The question was at which biaxial strain in the (001) plane the volume per atom of Cd4Se3S (P-43m) would reach 28.933 Å³, within 0.010 Å³, and we answered it with PBE calculations in VASP. Only the settings -0.5, 0, +0.5 and +1 % are admissible for the calculations.

To begin with we ran at 0 %, and the result was 28.845 Å³. Since stretching a crystal usually gives it more volume, and our value was too low, we went to +1 % next. It came out at 29.009 Å³. Going by a straight line through the two latest results, the target sat at roughly +0.54 %. The closest setting on offer was +0.5 %, which came out at 28.930 Å³. This result was close enough to the target of 28.933 Å³, and the search ended after three runs.